The aim is to find the strain along [1-100] under uniaxial stress at which Sr2H3I (P-3m1) has a volume per atom of 19.880 Å³, to within 0.020 Å³. I use PET-OMat-S in UPET. Available settings: -2, -1, 0, +1 and +2 %. Calculations at other settings are not possible.

My first run is at 0 %. It gives 20.073 Å³. So far the result is too high. Because stretching a crystal usually gives it more volume, the next run used −2 %. It gives 19.879 Å³. This meets the target within the tolerance, which ends the search after two runs.